**Looking through crystals that contain sulfur for the right density of states near the Fermi level**

Here is the search for a density of states near the Fermi level of 0.681 states/eV per atom, within 0.020 states/eV per atom, among 10 crystals that contain sulfur. Each candidate was calculated in turn with r2SCAN in GPAW 26.7.0. These calculations start from structures that had already been relaxed with r2SCAN+rVV10. Below is the mean atomic mass of each candidate, which was known beforehand.

\begin{tabular}{lrr}
\hline
candidate & structure & mean atomic mass (u) \\
\hline
BS & wurtzite & 21 \\
HS & rock salt & 17 \\
HS & zinc blende & 17 \\
HS & wurtzite & 17 \\
NbReSe2S2 & P3m1 & 84 \\
ReMoSe2S2 & P3m1 & 84 \\
TaReSe2S2 & P3m1 & 98 \\
Ni2Bi2Se3S3 & R3 & 87 \\
BS & NiAs type & 21 \\
SnS & NiAs type & 75 \\
\hline
\end{tabular}

Among crystals that contain sulfur, a higher mean atomic mass has mostly gone with a higher density of states near the Fermi level in earlier results. That steered which candidate I picked next.

1. Ni2Bi2Se3S3 came first and gave 0.647 states/eV per atom.
2. Since the result was too low, I moved to a crystal with a higher mean atomic mass, TaReSe2S2 (98 u), and got 0.664 states/eV per atom.

This one fits, and the search ended after two runs.